In this example, the pressure is sought at which the lattice parameter a of BaSnO3 (R-3) reaches 5.627 Å, within 0.009 Å. The question is answered by calculations with PBEsol in Quantum ESPRESSO. The choice of settings is limited, since a run can be set up only at 0, 5, 10, 15 and 20 GPa.

To begin with, a calculation is made at 0 GPa. It gives 5.703 Å. So far the result is too high. It is known that pressure usually shortens the lattice parameters. Accordingly, 10 GPa is tried next, and 5.602 Å is obtained. The target is enclosed by the results at 0 GPa and 10 GPa. For this reason 5 GPa, between them, is tried next. It gives 5.647 Å. The search ends here without success. Between 5 GPa and 10 GPa there is no further setting, and the target of 5.627 Å is passed somewhere between their results, yet both lie outside the tolerance. 5 GPa gives the nearest value, 5.647 Å. Interpolating linearly, about 7.2 GPa would be needed.